## Search for the pressure that gives Ba2ZrTiO6 (P4/mmm) the wanted mean nearest-neighbour distance

At which pressure does the mean nearest-neighbour distance of Ba2ZrTiO6 (P4/mmm) reach 2.147 Å, within 0.003 Å? This was determined with rigid-ion Morse calculations in LAMMPS. Only the settings 0, 4, 8, 12 and 16 GPa were accessible in the calculations.

The search begins at 0 GPa, where the result is 2.178 Å.

The value obtained so far is too high. Since pressure usually brings the atoms closer together, the next run uses 8 GPa, which gives 2.146 Å.

That is close enough to 2.147 Å, and the search concludes after two runs.

An interpolation between the runs places the exact value of 2.147 Å at roughly 7.75 GPa.